To find which of 14 crystals of two elements reached a longitudinal speed of sound of 3.492 km/s, within 0.300 km/s, candidates were calculated singly with r2SCAN+D4 in VASP 6.6.1.

The table gives the mean atomic mass of each candidate, known in advance.

| candidate | mean atomic mass (u) |
|---|---|
| Ga2Au (antifluorite) | 112 |
| Cu2O (Pn-3m) | 48 |
| BN (zinc blende) | 12 |
| LaBi (rock salt) | 174 |
| BeO (zinc blende) | 13 |
| InN (zinc blende) | 64 |
| GaP (zinc blende) | 50 |
| Al2Au (antifluorite) | 84 |
| BeS (zinc blende) | 21 |
| MgSe (zinc blende) | 52 |
| LaSb (rock salt) | 130 |
| CdS (rock salt) | 72 |
| CaCd (CsCl type) | 76 |
| ZnSe (zinc blende) | 72 |

For crystals of two elements, earlier results suggested that a higher mean atomic mass usually meant a lower longitudinal speed of sound, so the search followed that lead.

The first candidate was LaSb, with a longitudinal speed of sound of 4.038 km/s. That was too high, so the next candidate had a higher mean atomic mass: LaBi, with 174 u. It gave 3.411 km/s. With that result, the search had found its crystal after two runs.